# The volume per atom of Ti4Si3Ge (Fmmm) as a function of the strain along [001] under uniaxial stress

To find the strain along [001] under uniaxial stress for which the volume per atom of Ti4Si3Ge (Fmmm) equals 14.77 Å³ within 0.02 Å³, we run a series of r2SCAN calculations in VASP 6.6.1. Runs are only possible at the following settings: -2.4, -1.2, 0, +1.2 and +2.4 %.

At 0 %, the starting point, the result is 14.85 Å³.

So far the value is too high. Since stretching a crystal usually gives it more volume, the next run moves to the side that this points to, with -2.4 %, and gives 14.70 Å³.

A linear estimate through the two most recent results points to about -1.3 %. At -1.2 %, the nearest setting available, we get 14.77 Å³.

This run meets the target. At -1.2 % we obtain 14.77 Å³, and the search ends after three runs.